### A target band gap among crystals of space group P-1

Which of 12 crystals of space group P-1 has a band gap of 1.3 eV, within 0.2 eV? We calculate the band gap candidate by candidate with HSE06 in VASP. We take the crystal structures as relaxed with PBEsol and do not relax them again. The candidates and their known mean atomic mass are:

| candidate | mean atomic mass (u) |
|---|---|
| TaVSe5 | 89.5 |
| TaVS5 | 56.0 |
| Li2NiW2O8 | 43.7 |
| KLi4TaO5 | 29.8 |
| NaMnO2 | 27.5 |
| Zr2HfTiO8 | 44.7 |
| MnCuO2 | 37.6 |
| Sn2Sb2Te5 | 124.3 |
| TaVO5 | 44.6 |
| Sn3TeSeS2 | 89.5 |
| La4ScIn3O12 | 56.9 |
| PdPtSe2S2 | 87.3 |

Among crystals of space group P-1, a higher mean atomic mass has mostly gone together with a smaller band gap in earlier results, and the search makes use of this.

1. We start with Sn2Sb2Te5. The calculation gives 0.3 eV.
2. To raise the result, we pick Sn3TeSeS2, whose mean atomic mass is lower at 89.5 u. The calculation gives 0.0 eV.
3. Against the rule of thumb, Sn3TeSeS2 takes us further from the target, so the mean atomic mass alone does not decide. The search goes on. To raise the result, we pick PdPtSe2S2, whose mean atomic mass is lower at 87.3 u. The calculation gives 1.3 eV.

That is within the tolerance, so the search has found its crystal.